The volume per atom of Si3Ge5 (Cm) as a function of biaxial strain in the (001) plane

The aim is the biaxial strain in the (001) plane that brings the volume per atom of Si3Ge5 (Cm) to 21.948 Å³ within 0.020 Å³. The calculations use r2SCAN in GPAW. Calculations are available only at 0, +0.5, +1 and +1.5 %.

We begin at 0 %, which gives 21.791 Å³. It is known that stretching a crystal usually gives it more volume. As the result was too low, the search moved to +0.5 % and obtained 21.946 Å³. This result lies within the tolerance, which ends the search after two runs.